At which biaxial strain in the (10-10) plane does the minimum direct gap of AlN (wurtzite) come to 4.16 eV, within 0.01 eV? We answer this with calculations using PBEsol in Quantum ESPRESSO. Only the settings -3.6, -2.4, -1.2 and 0 % were available for the calculations.

We start at −2.4 %, which gives 4.22 eV. That is too high, and one run does not tell us which way to go, so a second run follows at 0 %. It gives 4.08 eV. The straight line through the last two points meets the target at roughly −1.4 %. At −1.2 %, the closest available setting, the result is 4.16 eV. The result is within the tolerance, so the search is complete after three runs in total.